The aim is to find the biaxial strain in the (0001) plane at which the minimum direct gap of Sc2AlGaN4 (P3m1) reaches 2.907 eV, within 0.008 eV, using PBEsol calculations in Quantum ESPRESSO 7.5. At present, the calculations can be carried out at -3, -2, -1 and 0 % only.

The search begins at 0 %, which gives 2.822 eV.

Too low at the extreme setting means the remaining settings are all on one side. The next run uses -1 % and returns 2.912 eV.

This lies within the tolerance, so the search ends here.

An interpolation between the runs gives about -0.94 % for exactly 2.907 eV.